Calculations with PBE in GPAW were used to find at which pressure the minimum direct gap of CsRbPb2I6 (P4/mmm) came to 0.57 eV, within 0.03 eV. Structural relaxation had been carried out earlier with a different method, PBEsol. Only the settings 0, 1.5, 3, 4.5 and 6 GPa were open to calculation.

Starting at 0 GPa, the calculation returned 1.28 eV.

At the outermost setting, the first run had returned a value above the target. The search continued on the one remaining side with 1.5 GPa, which gave 1.02 eV.

A linear estimate from the last two runs gave about 4.1 GPa, and the calculation was therefore made at 4.5 GPa, the nearest setting, yielding 0.64 eV.

Since the previous step had not gone far enough, the next run went on to 6 GPa. It gave 0.57 eV.

The target of 0.57 eV was thereby met within the tolerance, and the search ended after four runs.